Here the strain along [0001] under uniaxial stress serves as the setting to be tuned. The goal is a birefringence of 0.0895 for SiC (P6_3mc), within 0.0030, as calculated with PBE in VASP. The available runs cover the settings 0, +1, +2 and +3 %. No other setting can be run.

Starting at 0 %, the calculation returns 0.0553. The first run was made at an extreme setting. Its result was too low. This left only the settings on one side as candidates. The next choice was +1 %, which gave 0.0709. A linear estimate puts the target at roughly +2.2 %. The nearest setting, +2 %, gives 0.0883. This value is within the tolerance. The search ends after three runs.